At which biaxial strain in the (001) plane does the density of Fe4PdRu (Cmme) come to 8.93 g/cm³, within 0.02 g/cm³? We answer this with PBE calculations in VASP 6.6.1. The workflow supports runs at -1.2, 0, +1.2 and +2.4 % and at no other settings.

At 0 %, the first run gives 9.19 g/cm³. The value so far is too high. Since stretching a crystal usually lowers its density, the next setting to try is +1.2 %, which gave 9.05 g/cm³. A straight line through the last two runs reaches the target at about +2.2 %. The nearest available setting is +2.4 %, which gives 8.92 g/cm³. This is close enough to the target of 8.93 g/cm³, and the search ends after three runs.